### Screening crystals that contain tungsten for a target maximum atomic spin moment

Which of 9 crystals that contain tungsten reaches a maximum atomic spin moment of 2.239 μB, within 0.080 μB? Candidates are calculated one after another with PBE in FLEUR.

Earlier calculations give the density of states near the Fermi level for each candidate:

```
candidate  structure  DOS within 0.2 eV of the Fermi level (states/eV per atom)
VWO4            Cmmm                                                      0.439
Co7W            Pmm2                                                      1.043
Co6WMo        P4/mmm                                                      0.758
TaCo6W         P-6m2                                                      0.828
TaCo6W        P4/mmm                                                      0.898
Co2Ru4WMo      P-6m2                                                      1.123
TaCo4W         F-43m                                                      1.628
FeWSn2          P2_1                                                      0.754
MnWO4           Cmmm                                                      0.286
```

In earlier results for crystals that contain tungsten, the density of states near the Fermi level and the maximum atomic spin moment mostly move in opposite directions. A candidate with a higher density of states near the Fermi level is therefore expected to have a smaller maximum atomic spin moment.

Candidate one, MnWO4, yields 3.700 μB. FeWSn2 follows, chosen for its higher density of states near the Fermi level of 0.754 states/eV per atom. Result: 2.193 μB. This is close enough to 2.239 μB. The crystal sought has been found after two runs.